We searched for the biaxial strain in the (001) plane that brings the density of CrO3 (Ama2) to 2.94 g/cm³ within 0.01 g/cm³, using PBE+D3(BJ) in VASP. The calculations are limited to -3.6, -2.4, -1.2 and 0 %.

The run at 0 % comes first and gives 2.85 g/cm³. With the value too low and given that stretching a crystal usually lowers its density, the search continues at −2.4 %: 2.94 g/cm³. The target, 2.94 g/cm³, is met within tolerance, and the search ends.